**Finding the pressure that gives ZnSO4 (F-43m) a chosen minimum direct gap**

For ZnSO4 (F-43m), the task is to find the pressure at which the minimum direct gap equals 4.99 eV to within 0.03 eV. The runs below are PBEsol calculations done in Quantum ESPRESSO. Calculations are available at 0, 1.5, 3, 4.5 and 6 GPa and at no other settings.

We start at 0 GPa. This gives 4.51 eV.

The first run used a setting at one end of the range, and its value came out too low. Only settings on one side remain, so the next run uses 3 GPa. It gives 4.84 eV.

The last two runs define a straight line, which crosses the target at about 4.4 GPa. At 4.5 GPa, the nearest available setting, the result is 4.98 eV.

This meets the tolerance, and the search finishes.